# Progress on matching a set cohesive energy among crystals of two elements

Which of 15 crystals of two elements has a cohesive energy of 5.26 eV/atom, within 0.10 eV/atom? To answer this, we calculated the cohesive energy of the candidates one at a time, with AFQMC in the unnamed plane-wave code. Earlier calculations have already given the mean nearest-neighbour distance for every candidate, and these values are collected in the following table.

```
candidate     structure  mean nearest-neighbour distance (Å)
CaO           rock salt                                2.402
PbS           rock salt                                2.958
MgO           rock salt                                2.105
SrO           rock salt                                2.577
GaSb        zinc blende                                2.633
K2O        antifluorite                                2.762
BaO           rock salt                                2.768
CdS           rock salt                                2.709
BeO           rock salt                                1.812
MgSe          rock salt                                2.725
MgO           CsCl type                                2.275
MgO         zinc blende                                1.980
ZnTe        zinc blende                                2.637
SiC         zinc blende                                1.888
CdF2           fluorite                                2.328
```

Earlier results for crystals of two elements show that those with a larger mean nearest-neighbour distance mostly have a lower cohesive energy, and this was used to guide the choice of candidates.

A first calculation, for SiC, yielded a cohesive energy of 6.47 eV/atom. That was higher than wanted, so the search continued with MgO (CsCl type), which has a larger mean nearest-neighbour distance at 2.275 Å. Its result was 4.33 eV/atom. From a linear estimate based on the last two results we expected the target near a mean nearest-neighbour distance of 2.107 Å, so we took MgO (rock salt), the closest remaining candidate at 2.105 Å, and obtained 5.18 eV/atom. The target of 5.26 eV/atom is therefore met by MgO (rock salt), with a value of 5.18 eV/atom, and three runs were needed to find it.